Using CP2K with LDA, candidates among 10 crystals of space group R3m are calculated one by one until one has a density of 7.32 g/cm³, within 0.10 g/cm³.

Known mean atomic masses of the candidates:

```
candidate,mean atomic mass (u)
Al2Ga3AsN4,39.4
CdPbTeSe,131.5
GeBi2Se4,115.2
AlGaAsN,46.4
Al3Ga4As7,63.2
Al3Ga4N7,32.7
Al2SeS,41.2
CdSiSb2,96.0
MgCd4Te5,111.2
ScGaGeTe4,99.7
```

Choice of candidate uses a trend from earlier results: among crystals of space group R3m, those with a higher mean atomic mass mostly have a higher density. Starting with Al3Ga4N7, the density comes out at 5.04 g/cm³. The result is below target. Next comes CdSiSb2, whose mean atomic mass is higher at 96.0 u, and it gives 5.34 g/cm³. The result lies below the target. The next candidate therefore has a higher mean atomic mass: CdPbTeSe, at 131.5 u, which gives 8.16 g/cm³. By a straight-line estimate the target lies at a mean atomic mass of about 120.9 u. Next is GeBi2Se4 (115.2 u), the closest left: 7.29 g/cm³. Done after four runs. GeBi2Se4 gives 7.29 g/cm³, close enough to 7.32 g/cm³.